Using biaxial strain in the (001) plane to steer LaAlGe (I4_1md) toward a chosen density

The aim is to find the biaxial strain in the (001) plane at which LaAlGe (I4_1md) has a density of 5.51 g/cm³, to within 0.01 g/cm³. The runs use r2SCAN in the unnamed plane-wave code. We can only run the calculations at 0, +1.2, +2.4 and +3.6 %.

The search opens with a run at +2.4 %, which gives 5.42 g/cm³. Because stretching a crystal usually lowers its density and the current value is too low, the next setting to try is 0 %. This yields 5.60 g/cm³. From the last two runs, a linear estimate points to +1.2 %. Rounding to the nearest available setting, we run at +1.2 % and obtain 5.51 g/cm³. This meets the target of 5.51 g/cm³ within the tolerance. The search is complete.